# On the strain along [100] under uniaxial stress required for a given density of ScTaGe4 (F222)

This section seeks the strain along [100] under uniaxial stress that brings the density of ScTaGe4 (F222) to 8.23 g/cm³ within 0.01 g/cm³, using a series of PBE calculations in GPAW. The set of settings at which calculations were possible is limited to -0.8, 0, +0.8 and +1.6 %.

A first run is made at 0 %, giving 8.32 g/cm³. The value obtained so far is too high. Since stretching a crystal usually lowers its density, the next run uses +1.6 %, which gives 8.23 g/cm³. The result is therefore within the tolerance, and the search concludes.